Calculations with PBE+D3(BJ), run in GPAW 26.7.0, were set up to find the biaxial strain in the (0001) plane at which the mean nearest-neighbour distance of NbW2MoS8 (P3m1) reached 2.4305 Å, give or take 0.0008 Å. Only a fixed set of settings was available for the simulations: -0.8, 0, +0.8 and +1.6 %.

A first calculation at +0.8 % yielded 2.4244 Å. With the current value too low, the search drew on a basic fact: stretching a crystal usually moves its atoms apart. Following it, the next run was made at +1.6 % and gave 2.4301 Å. With that, the target of 2.4305 Å was met, and the search stopped.